Calculations with PET-OMat-S in UPET are used to find the strain along [001] under uniaxial stress at which the density of Ba2TiTaO6 (P4/mmm) comes to 7.202 g/cm³, within 0.005 g/cm³. The available runs cover 0, +0.8, +1.6 and +2.4 % and nothing in between.

The first run, at 0 %, gives 7.265 g/cm³. So far the result is too high, and stretching a crystal usually lowers its density. That points the search toward +0.8 %, where the value becomes 7.233 g/cm³. A linear estimate from the last two results points to about +1.57 %. We run the nearest available setting, +1.6 %, and get 7.199 g/cm³. This result falls inside the tolerance, and the search stops here.

The following table collects each run described so far, from first to last.

```
strain (%)	density (g/cm³)
0	7.265
0.8	7.233
1.6	7.199
```